# Search among crystals of two elements for a given basal-plane phonon-limited resistivity at 300 K

One candidate at a time, the basal-plane phonon-limited resistivity at 300 K of 11 crystals of two elements is calculated with PBEsol in ABINIT until one lies within 1.0 μΩ cm of 15.3 μΩ cm. For each candidate, the Fermi velocity is already known from earlier calculations:

```json
[
  {"candidate": "SnP (I4mm)", "mean Fermi velocity (×10⁵ m/s)": 13.601},
  {"candidate": "Hf2N (CdI2 type)", "mean Fermi velocity (×10⁵ m/s)": 3.011},
  {"candidate": "VB2 (P6/mmm)", "mean Fermi velocity (×10⁵ m/s)": 5.036},
  {"candidate": "LuB2 (P6/mmm)", "mean Fermi velocity (×10⁵ m/s)": 6.934},
  {"candidate": "NbN (NiAs type)", "mean Fermi velocity (×10⁵ m/s)": 4.713},
  {"candidate": "SrSi2 (CdI2 type)", "mean Fermi velocity (×10⁵ m/s)": 6.209},
  {"candidate": "VP (NiAs type)", "mean Fermi velocity (×10⁵ m/s)": 2.427},
  {"candidate": "BaAu2 (P6/mmm)", "mean Fermi velocity (×10⁵ m/s)": 6.666},
  {"candidate": "YB2 (P6/mmm)", "mean Fermi velocity (×10⁵ m/s)": 6.119},
  {"candidate": "ScB2 (P6/mmm)", "mean Fermi velocity (×10⁵ m/s)": 6.067},
  {"candidate": "CaSi2 (CdI2 type)", "mean Fermi velocity (×10⁵ m/s)": 6.498}
]
```

For crystals of two elements, earlier results point to a link: a higher Fermi velocity usually comes with a lower basal-plane phonon-limited resistivity at 300 K. The search uses this as a guide. The search opens with VP, which gives 38.1 μΩ cm. With the result too high, LuB2 is chosen for its higher Fermi velocity of 6.934 ×10⁵ m/s. It yields 8.9 μΩ cm. Drawing a straight line through the two latest results gives a Fermi velocity of about 5.946 ×10⁵ m/s. Among the remaining crystals, ScB2 (6.067 ×10⁵ m/s) is nearest, with a result of 7.6 μΩ cm. The result for ScB2 moved away from the target, against the rule of thumb, so the Fermi velocity is not all that counts. The search continues. Since the result is below the target, the next candidate has a lower Fermi velocity. The choice is NbN (4.713 ×10⁵ m/s), which gives 15.8 μΩ cm. With 15.8 μΩ cm, NbN meets the target of 15.3 μΩ cm, after four runs.